## Mean nearest-neighbour distance of AlInO3 (R32) as a function of biaxial strain in the (11-20) plane

At what biaxial strain in the (11-20) plane does the mean nearest-neighbour distance of AlInO3 (R32) come to 1.980 Å, within 0.002 Å? To answer this, we carried out PBE calculations with VASP 6.6.1. Only the settings -2.25, -1.5, -0.75 and 0 % are accessible in these calculations.

We started at 0 %, which gives 1.991 Å. At this point the value is too high. It is known that stretching a crystal usually moves its atoms apart. Following this, we chose -0.75 %, which gives 1.980 Å. That result lies within the tolerance, so the search stops after two runs.